At which biaxial strain in the (100) plane does the strain normal to the plane of ZrHfNi8As4 (Cmmm) reach 2.310 %, within 0.200 %? This is determined here through MACE-MPA-0 calculations in MACE. The admissible settings are limited to -2, -1, +1 and +2 %.

At -1 %, the initial calculation yields 1.068 %. At this stage the result is too low. It is known that a crystal that is stretched in a plane usually gets thinner across it. The search therefore moves to -2 %, where the value is 2.270 %. With this result inside the tolerance, the search stops.